### Adjustment of biaxial strain in the (11-20) plane to reach the required mean nearest-neighbour distance of HgCdSe2 (P3m1)

The objective was a mean nearest-neighbour distance of 2.656 Å (tolerance 0.002 Å) for HgCdSe2 (P3m1), adjusted through the biaxial strain in the (11-20) plane. Runs were done in UPET with PET-MAD-S 1.6. The available runs covered -4.5, -3, -1.5 and 0 %, and nothing in between or beyond.

Run one was done at 0 % and gave 2.667 Å. It was known that stretching a crystal usually moves its atoms apart. As the current value was too high, the search moved to -1.5 %, which gave 2.655 Å. That value lay within the tolerance, and the search was closed.